The target was an electron affinity of 1.43 eV, within 0.10 eV, among 11 films that contain carbon. Each candidate was calculated separately with PBEsol in VASP.

Before the search, the band gap of each candidate was known from earlier calculations. The values were these.

| candidate | crystal structure | film | band gap (eV) |
|---|---|---|---|
| Li2CN2(100) | I4/mmm | 5.5 Å | 3.4 |
| Si3PbC4(11-20) | P3m1 | 6.5 Å | 0.4 |
| MgCd2C3N6(010) | C2/m | 5.2 Å | 2.3 |
| HfC(110) | zinc blende | 7.1 Å | 0.3 |
| BaCO3(100) | C2/m | 10.1 Å | 3.9 |
| Cs2PtC2(11-20) | P-3m1 | 8.4 Å | 0.7 |
| Sc2CS(11-20) | P3m1 | 5.6 Å | 1.1 |
| BPC2(110) | P222_1 | 8.6 Å | 0.3 |
| SiC(10-10) | wurtzite | 13.3 Å, H-capped | 2.4 |
| Li2CO3(001) | C2/c | 8.4 Å | 5.1 |
| CsKPtC2(11-20) | – | 10 Å, Cs at the surface | 0.9 |

In earlier results for films that contain carbon, those with a larger band gap had mostly shown a smaller electron affinity. The candidates were selected on this basis.

Calculation began with Si3PbC4(11-20), whose electron affinity came out at 4.05 eV. This was too high, so a crystal with a larger band gap came next: BaCO3(100), with 3.9 eV. It gave 1.40 eV. The result matched the target of 1.43 eV within the tolerance, so this crystal was the one sought.